In this part I wanted to find out which of 13 crystals of space group R3c that contain oxygen has a longitudinal speed of sound of 6.25 km/s, within 0.10 km/s. I calculated the longitudinal speed of sound for one candidate at a time with r2SCAN in the unnamed plane-wave code. From earlier calculations, I already knew the volume per atom of each candidate. These values are listed here:

\begin{tabular}{lr}
\hline
candidate & volume per atom (Å³) \\
\hline
NaNbO3 & 11.970 \\
NaTaO3 & 11.833 \\
LiNbO3 & 10.581 \\
NaBiO3 & 13.163 \\
ScAlO3 & 9.757 \\
YGaO3 & 11.192 \\
CdTiO3 & 11.308 \\
ZnSnO3 & 11.239 \\
ScGaO3 & 10.602 \\
GdGaO3 & 11.195 \\
LiTaO3 & 10.511 \\
MgSiO3 & 8.362 \\
GaInO3 & 10.991 \\
\hline
\end{tabular}

Since earlier results for crystals of space group R3c that contain oxygen show that a larger volume per atom mostly means a lower longitudinal speed of sound, I used the volume per atom to decide where to look next.

For MgSiO3, the first candidate, I got a longitudinal speed of sound of 10.64 km/s. Since the result was above the target, I moved to a larger volume per atom and tried NaTaO3 (11.833 Å³), which gave 5.96 km/s. From a linear estimate based on the last two results, the target should lie near a volume per atom of 11.618 Å³. The closest remaining candidate was CdTiO3, at 11.308 Å³, which gave 6.26 km/s. That meets the target of 6.25 km/s within the tolerance, so this is the crystal I wanted, found after three runs.